Target: Fermi velocity of VBC (P-6m2) equal to 4.667 ×10⁵ m/s, within 0.030 ×10⁵ m/s. The biaxial strain in the (11-20) plane needed is found from PBE calculations in SIESTA. The calculations used structures previously relaxed with LDA. No settings other than -1.2, 0, +1.2 and +2.4 % can be run.

The search begins at 0 %, which gives 4.542 ×10⁵ m/s. The value is below the target. A second run at +1.2 % is made to find the direction and gives 4.250 ×10⁵ m/s. Moving the other way, to -1.2 %, a value of 4.650 ×10⁵ m/s is obtained. This falls within the tolerance, so no further settings were tried.